Data on Pd2Ge (P-62m): lattice parameter a versus share of Ge replaced by Si

The aim here is to find the share of Ge replaced by Si at which the lattice parameter a of Pd2Ge (P-62m) reaches 6.5874 Å within 0.0100 Å, using PET-OMat-S calculations in UPET. Runs are available at 0, 33.3, 66.7 and 100 % and at no other settings, which means the setting in question can only be one of these.

The initial run is made at 100 % and gives 6.5094 Å. With the first run placed at an extreme setting and its result too low, the remaining choices all lay on one side of it. The search therefore continued with 66.7 %, and the result there was 6.5874 Å. Since the value is within the tolerance, the search ends at this run, having used two runs in total.